For Ba2TiSnO6 (Amm2), the biaxial strain in the (001) plane is varied until the minimum direct gap is within 0.02 eV of 2.32 eV. All runs use PBE in CP2K 2026.2. Structure relaxation was carried out with PBEsol prior to the calculations reported here. The permitted settings are -1, -0.5, 0, +0.5 and +1 %. No other values can be requested.

The first run, at -1 %, gives 2.64 eV.

-0.5 % is run second. The first run used an extreme setting and gave too high a value, which leaves only settings on one side. The value for -0.5 % is 2.56 eV.

The last two runs, joined by a straight line, give an estimate of +1.00 %. At +1 %, the nearest setting available, the result is 2.33 eV.

This is within the tolerance, and the search ends.